### Selection by maximum gap near the Fermi level among point defects in crystals that contain barium

PBEsol calculations in GPAW 26.7.0, one candidate at a time, seek a maximum gap near the Fermi level of 6.512 eV (within 0.200 eV) among 14 point defects in crystals that contain barium.

For each candidate, the change in volume per atom from earlier calculations is as follows.

```
candidate   crystal structure                      defect  change in volume (%)
Ba2PbO4                I4/mmm                    12.5% Cl                 16.16
Ba2ZrHfO6              P4/mmm  Ni-doped, cell of 40 atoms                 −2.79
Ba3Zr2O7               I4/mmm   P-doped, cell of 24 atoms                  5.03
BaAg2S2                 P-3m1                       25% K                 −1.19
K3BaSe2Cl              P4/mmm   I-doped, cell of 28 atoms                  2.14
Ba3Sc2S6               I4/mmm  La-doped, cell of 33 atoms                 −1.54
Ba2ZrSnO6              P4/mmm   P-doped, cell of 40 atoms                  3.77
BaNa4S2I2              P4/mmm                    12.5% Te                 −0.49
BaF2                 fluorite  La-doped, cell of 24 atoms                 −1.61
BaSrScTaO6              F-43m  Hf-doped, cell of 40 atoms                  0.50
BaIF                   P4/nmm                     12.5% S                 −1.22
BaZr2PbO6                Pmm2                     16.7% F                  1.04
BaCa2S3                 P-3m1  As-doped, cell of 24 atoms                  1.48
BaSr3F8                  C2/m                    16.7% Sc                 −3.58
```

For point defects in crystals that contain barium, earlier results link a larger change in volume per atom mostly to a smaller maximum gap near the Fermi level. The search uses this to choose candidates.

The first candidate is La-doped Ba3Sc2S6, with a maximum gap near the Fermi level of 1.049 eV. This is too low, so a crystal with a smaller change in volume per atom comes next: BaSr3F8 with 16.7% Sc, with −3.58 %. It gives 6.462 eV. This crystal meets the target 6.512 eV within the tolerance and ends the search after two runs.